Searching over pressure for a target band gap in AlGa2B3N6 (R3)

Our question: at what pressure does the band gap of AlGa2B3N6 (R3) reach 1.76 eV, within 0.04 eV? We answer it with rev-vdW-DF2 calculations in Quantum ESPRESSO. We can only run the calculation at a fixed set of settings. These are 0, 1.5, 3 and 6 GPa.

Our starting point is 0 GPa. There the value is 2.21 eV. The first run sat at the edge of the available settings. Its result was too high, so every remaining candidate lies on one side. We try 1.5 GPa and get 1.89 eV. The value improved but has not reached the target. We push on to 3 GPa. This gives 1.67 eV. Here we must stop. The results for 1.5 GPa and 3 GPa bracket the target of 1.76 eV. Yet both miss the tolerance, and there is no setting between them. We report 3 GPa as the closest, with 1.67 eV. Linear interpolation puts the target near 2.4 GPa.